Goal: a shear modulus of 87.31 GPa, with a tolerance of 5.00 GPa. Candidates: 15 crystals of space group I-4m2. Method: PBEsol in the unnamed code, one crystal per run. Below, the formation energy of each candidate, taken from earlier calculations.

| candidate | formation energy (eV/atom) |
|---|---|
| TiMoN | -0.95 |
| VWO4 | -2.17 |
| SrCuAgGe2 | -0.37 |
| Zn5Se2S3 | -0.76 |
| BaMgGa3 | -0.42 |
| Cd5S4O | -0.69 |
| Hf2SiSnO8 | -2.78 |
| InNiAu2 | -0.08 |
| Mg2Zn2HgSe5 | -0.78 |
| HfTi2TaN4 | -1.70 |
| YSc2InN4 | -1.39 |
| Ga2InSb3 | -0.09 |
| ZrHfNb2N4 | -1.53 |
| Hg5Se2S3 | -0.20 |
| MgZn4S5 | -0.94 |

Among crystals of space group I-4m2, those with a higher formation energy mostly have a lower shear modulus, according to earlier results. The choice follows that. First up: Mg2Zn2HgSe5. Result: 18.89 GPa. The last result is below the target, so the search moves to a lower formation energy. HfTi2TaN4, with -1.70 eV/atom, gives 182.39 GPa. The last two points suggest, on a straight line, a formation energy of about -1.16 eV/atom. With -0.95 eV/atom, TiMoN is the closest remaining choice, giving 121.23 GPa. Too high. A crystal with a higher formation energy comes next: MgZn4S5, at -0.94 eV/atom. It gives 29.68 GPa. The search ends without a match. Judging by the results so far and the rule behind the search, the wanted crystal should have a formation energy between -0.95 eV/atom and -0.94 eV/atom. None of the untried candidates falls in that range. The closest result was that of TiMoN, at 121.23 GPa.